**Finding the biaxial strain in the (010) plane that gave Si4Ge3Sn2C3 (Cm) a set density of states near the Fermi level**

Task: find the biaxial strain in the (010) plane at which the density of states near the Fermi level of Si4Ge3Sn2C3 (Cm) reached 0.09 states/eV per atom, within 0.01 states/eV per atom. Calculations were run with r2SCAN in VASP 6.6.1. Only the settings -2.4, -1.2, 0 and +2.4 % were available for runs.

First run at -1.2 %: 0.11 states/eV per atom. Since the value was too high and one run gave no direction, the next run was placed at +2.4 %. Result: 0.17 states/eV per atom.

The last two results, joined by a straight line, put the target near -2.4 %. The next run was at -2.4 %, the closest available, and gave 0.09 states/eV per atom. That met the target within the tolerance. The search was closed after three runs.